Target: a minimum direct gap of 1.729 eV, within 0.070 eV. Candidates: 8 crystals with the zinc-blende structure. Method: optB88-vdW in VASP, one candidate per run.

The table lists the mean atomic mass of each candidate, which is already known.

| candidate | mean atomic mass (u) |
|---|---|
| GeC | 42.3 |
| ZnS | 48.7 |
| HfC | 95.3 |
| GaP | 50.3 |
| CuI | 95.2 |
| AlSb | 74.4 |
| InP | 72.9 |
| AlAs | 51.0 |

For crystals with the zinc-blende structure, mean atomic mass and minimum direct gap mostly move in opposite directions in earlier results. A higher mean atomic mass therefore suggests a smaller minimum direct gap.

1. We start with GeC. It gives 2.921 eV.
2. This is too high, so a crystal with a higher mean atomic mass is next: InP, with 72.9 u. It gives 0.319 eV.
3. A linear estimate from the last two results points to a mean atomic mass near 56.3 u. The closest remaining candidate is AlAs (51.0 u). Its result is 1.776 eV.

This crystal is the one sought, and the search stops.